**Choice of the biaxial strain in the (001) plane for a prescribed volume per atom of Hf3Nb2O10 (I4/mmm)**

We determine the biaxial strain in the (001) plane at which the volume per atom of Hf3Nb2O10 (I4/mmm) reaches 10.471 Å³ within 0.040 Å³, using r2SCAN calculations in VASP. Calculations are available only at the following settings: -2.4, -1.2, 0, +1.2 and +2.4 %.

Starting at +1.2 %, the calculation returns 10.679 Å³. The result so far is too high. Given that stretching a crystal usually gives it more volume, -1.2 % is chosen next and yields 10.295 Å³. From a straight line through the last two runs, the target lies at about -0.1 %. The run at 0 %, the closest available setting, gives 10.485 Å³. This meets the target of 10.471 Å³ within tolerance, and the search stops.